# Screening crystals that contain strontium for a target band gap

The question was which of these 9 crystals that contain strontium has a band gap of 4.54 eV, give or take 0.10 eV. I ran the candidates one by one with PBEsol in ABINIT 10.8.3.

Here is the mean nearest-neighbour distance of each candidate from earlier calculations.

```json
[
  {"candidate": "BaSrHfPbO6", "structure": "Pmmm", "mean nearest-neighbour distance (Å)": 2.24},
  {"candidate": "Sr2ZrHfO6", "structure": "P4/mmm", "mean nearest-neighbour distance (Å)": 2.22},
  {"candidate": "SrIn2", "structure": "P6_3/mmc", "mean nearest-neighbour distance (Å)": 3.09},
  {"candidate": "SrZrAg2Sn2", "structure": "R3m", "mean nearest-neighbour distance (Å)": 2.80},
  {"candidate": "SrAl2", "structure": "cubic Laves", "mean nearest-neighbour distance (Å)": 3.06},
  {"candidate": "SrCaHfGeO6", "structure": "F-43m", "mean nearest-neighbour distance (Å)": 2.07},
  {"candidate": "Sr3AsN", "structure": "Pm-3m", "mean nearest-neighbour distance (Å)": 2.73},
  {"candidate": "BaSrZr2O6", "structure": "I-42m", "mean nearest-neighbour distance (Å)": 2.21},
  {"candidate": "BaSrZr2O6", "structure": "Pmm2", "mean nearest-neighbour distance (Å)": 2.20}
]
```

Among crystals that contain strontium, a larger mean nearest-neighbour distance mostly goes with a smaller band gap. That guides the choice here.

I started with SrZrAg2Sn2, which gave 0.00 eV. That is too low, so I picked a crystal with a smaller mean nearest-neighbour distance: SrCaHfGeO6, at 2.07 Å. It gave 4.60 eV. That matches 4.54 eV within the tolerance. This is the one. It took two runs.